For Si4Ge5Sn (Cm), I determine with r2SCAN calculations in VASP the strain along [001] under uniaxial stress at which the volume per atom comes to 22.6 Å³ within 0.1 Å³. The settings available to me were -3, -2, -1 and 0 %, and I have no results in between.

At -2 %, the first calculation yields 22.3 Å³. At this point my result was too low. It is known that stretching a crystal usually gives it more volume, so the next setting I chose was -1 %, and it yielded 22.4 Å³.

The last step went in the right direction but not far enough, so I continue to 0 %. This gives 22.6 Å³. The result agrees with 22.6 Å³ within the tolerance, which concluded the search. In total I made three runs.